Among 10 crystals of space group P-6m2 that contain carbon, we look for a net spin moment per atom of 0.290 μB within 0.030 μB. Candidates are run one after another, with PBE in GPAW.

Earlier calculations provide the following values of mean nearest-neighbour distance for the candidates.

```
candidate  mean nearest-neighbour distance (Å)
VTl2CS                                  2.4994
K2VCS                                   2.5795
MnBC                                    1.8846
CoBC                                    1.8510
FeBC                                    1.8616
VIn2CS                                  2.4517
NbVC2                                   2.1738
RuBC                                    1.9243
VMnAlC                                  2.1514
Mn4AlInC2                               2.1745
```

We use a trend from earlier results for crystals of space group P-6m2 that contain carbon: where the mean nearest-neighbour distance is larger, the net spin moment per atom is mostly smaller.

We calculate Mn4AlInC2 first and get 0.971 μB. The value is above the target. We move to a larger mean nearest-neighbour distance and try K2VCS (2.5795 Å), which gives 0.316 μB. That matches 0.290 μB. The search ends after two runs.